### The pressure at which Al2O3 (R-3c) attains a chosen density

Using VASP 6.6.1 with PBEsol, we looked for the pressure at which Al2O3 (R-3c) attains a density of 4.11 g/cm³, accepting results within 0.01 g/cm³. Runs are available at 0, 5, 10 and 15 GPa and at no other settings.

The first run, at 5 GPa, gives 4.03 g/cm³. The value so far is too low. Since pressure raises the density, the next run moved to 15 GPa, which gave 4.18 g/cm³.

Following a straight line through the two most recent runs, we expect the target around 10.3 GPa. At 10 GPa, the nearest available setting, we obtain 4.11 g/cm³. This meets the target of 4.11 g/cm³ within the tolerance, which concludes the search.